**Identification of a crystal with a target volume per atom among crystals that contain tin**

For a set of 12 crystals that contain tin, a candidate with a volume per atom of 26.903 Å³, within 0.600 Å³, was sought. The calculations were performed with VASP and rev-vdW-DF2, one candidate at a time. For each candidate, the mean atomic mass is already known and is given in the table below.

```
candidate   structure  mean atomic mass (u)
CdGe2SnO5        P3m1                  50.7
CaSnCl4        P4/nmm                  50.1
MoSnSe4         P-3m1                  88.4
SnO          wurtzite                  67.4
Sn8Te5S3           Cm                 105.2
MgZn2Sn3O6       P4mm                  50.6
SnSe        rock salt                  98.8
Pt2SnSe3S3       P3m1                  93.6
SnPbSeS            Pm                 109.2
WSn4Se8S2        P3m1                  90.3
SnCl2       CdI2 type                  63.2
MgGe2SnO5        P3m1                  40.9
```

Among crystals that contain tin, a higher mean atomic mass has been found in earlier results to go mostly with a larger volume per atom, and the selection was guided accordingly.

1. The calculation for Pt2SnSe3S3, chosen as the first candidate, yielded 21.054 Å³.
2. The result lay below the target. Accordingly, a candidate with a higher mean atomic mass was selected, namely SnPbSeS (109.2 u), which gave 26.959 Å³.

This crystal is therefore the one that was sought, and the search was ended.